Which of these 9 crystals of space group P4/nmm has a band gap of 6.464 eV, to within 0.300 eV? We find out by calculating candidates one after another with PBE0 in VASP. All structures used here come from an earlier relaxation with PBEsol.

The mean atomic mass of each candidate is already known and is listed below.

```
candidate  mean atomic mass (u)
LaClO                        63
BaAgTeF                      98
PbClF                        87
BaAuTeF                     120
BaIF                         94
BaSrF4                       50
BaCuTeF                      87
SrCaF4                       34
BaLiTeF                      73
```

Earlier work on crystals of space group P4/nmm gives a useful rule of thumb: higher mean atomic mass, mostly smaller band gap. That is what steers the next pick.

Our first run is on BaLiTeF, which gives 4.108 eV.

That is too low, so we move to a crystal with a lower mean atomic mass: BaSrF4, at 50 u. It gives 9.550 eV.

The straight line through the two most recent results hits the target at about 63 u in mean atomic mass. Nearest remaining is LaClO, at 63 u, giving 6.387 eV.

This is the crystal we were looking for, so the search stops after three runs.